The task is to find the strain along [11-20] under uniaxial stress at which the uniaxial stress of Mg3ZnO4 (R-3m) reaches -1.375 GPa, within 0.300 GPa. PBE calculations in the unnamed plane-wave code provide the answer. The setup permits calculations at -1, -0.5, +0.5 and +1 % and at no other settings.

Starting at +0.5 %, the result is 1.241 GPa.

The current result is too high, and more stretching needs more tensile stress. The search therefore tries -0.5 % next and obtains -1.288 GPa.

This is close enough to -1.375 GPa to meet the tolerance, so no further runs follow.